The task is to find, among 10 crystals that contain germanium, a crystal with a volume per atom of 13.555 Å³, to within 0.700 Å³, calculating one candidate at a time with LDA in CP2K 2026.2.

Each candidate's mean atomic mass is already available, as listed here:

```
candidate   structure  mean atomic mass (u)
GePb2        fluorite                 162.3
YCo2Ge2        I4/mmm                  70.4
Cd2GeSnAs4         P1                  89.5
GaGe2BiTe5        R3m                 118.0
GeSnC2            R3m                  53.8
SiGe2Sn3         Imm2                  88.2
ZrTi2GeO8          P2                  32.3
Zn3SiGe2N6       C2/m                  37.8
Ge2TeS         P4/mmm                  76.2
Ge2SbPO            Cm                  62.8
```

Earlier results for crystals that contain germanium show that a higher mean atomic mass mostly goes with a larger volume per atom, and we use that to pick the next candidate.

1. The first calculation is for Zn3SiGe2N6, and the result is 8.953 Å³.
2. The value is too low. The next choice is therefore YCo2Ge2, which has a higher mean atomic mass of 70.4 u, and its result is 14.767 Å³.
3. Drawing a straight line through the last two points, the target should sit near a mean atomic mass of 63.6 u. The closest remaining candidate is Ge2SbPO, at 62.8 u, which gives 21.035 Å³.
4. That went the wrong way: Ge2SbPO takes us further from the target, which shows the mean atomic mass alone doesn't decide it. We keep going. We're above the target, so we pick GeSnC2, whose mean atomic mass of 53.8 u is lower. That gives 13.438 Å³.

That settles it: this crystal is the one we were looking for.